Using r2SCAN in VASP, we work through 8 films that contain cadmium, one at a time, in search of a surface energy of 0.231 J/m² within 0.020 J/m². Earlier calculations give the mean nearest-neighbour distance of each candidate, as the following table lists.

\begin{tabular}{lrrr}
\hline
candidate & crystal structure & film & mean nearest-neighbour distance (Å) \\
\hline
MgCd2C3N6(010) & C2/m & 15.5 Å & 1.487 \\
ZnCdTeSe(11-20) & R3m & 8.6 Å & 2.514 \\
Cd2Pb3Se5(010) & C2/m & 6.0 Å & 2.769 \\
Cd5Se2S3(100) & I-4m2 & 6.3 Å & 2.531 \\
ZnCdSe2(010) & Pmc2\_1 & 14.4 Å & 2.498 \\
MgZn3Cd2S6(10-10) & P31m & 17.6 Å & 2.357 \\
Cd4TeSeS2(010) & Cm & 8.6 Å & 2.554 \\
Ga4CdAs4S(11-20) & R3m & 6.0 Å & 2.412 \\
\hline
\end{tabular}

Earlier results establish a rule that holds for films that contain cadmium: as the mean nearest-neighbour distance rises, the surface energy mostly falls. This rule steers the search.

1. Our first calculation, for ZnCdTeSe(11-20), gives a surface energy of 0.326 J/m².
2. The value exceeds the target, so we move to Cd2Pb3Se5(010), whose mean nearest-neighbour distance of 2.769 Å is larger. It gives 0.174 J/m².
3. From a linear estimate through the last two results, the target lies at a mean nearest-neighbour distance of about 2.673 Å. The closest remaining crystal, Cd4TeSeS2(010) (2.554 Å), gives 0.295 J/m².

None of the untried candidates has a mean nearest-neighbour distance between 2.554 Å and 2.769 Å, the range in which the results so far and the search rule place the wanted crystal. The search therefore ends after three runs without finding it. The closest value belongs to Cd2Pb3Se5(010), at 0.174 J/m².